At what biaxial strain in the (100) plane does the mean nearest-neighbour distance of Cu3SbS4 (I-42m) reach 2.334 Å, within 0.001 Å? This is determined by calculations with HSE06 in the unnamed plane-wave code. Runs can be carried out at the following settings only: 0, +0.8, +1.6 and +2.4 %.

The search begins at 0 %, with a result of 2.328 Å. The value obtained is too low. Physically, stretching a crystal usually moves its atoms apart. The search accordingly proceeds to +0.8 %, with a result of 2.333 Å. The result lies within the tolerance of the target value, so the search is complete after two runs.